Using r2SCAN+D3(BJ) in GPAW, we calculate the mean nearest-neighbour distance of PbI2 (CdI2 type) at several settings of the biaxial strain in the (0001) plane, looking for the one that gives 3.2360 Å within 0.0007 Å. Runs are available at -2.25, -1.5, -0.75 and 0 % and at no other settings.

To begin, we try 0 %. The result is 3.2411 Å. Our current value is too high. Because stretching a crystal usually moves its atoms apart, the next run uses -0.75 %, and the result is 3.2361 Å. That result is close enough to 3.2360 Å, and we can stop.